We search for the biaxial strain in the (001) plane that brings the volume per atom of CdHgSeS (Ima2) to 27.2 Å³, within 0.1 Å³, using Stillinger-Weber calculations in LAMMPS 22 Jul 2025. Calculations are available only at 0, +1, +2 and +3 %.

At +1 %, the first run yields 26.7 Å³.

The value so far is too low. Since stretching a crystal usually gives it more volume, the next setting is +3 %, which gives 27.2 Å³.

With the target of 27.2 Å³ met within tolerance, no further run is needed. The search took two runs.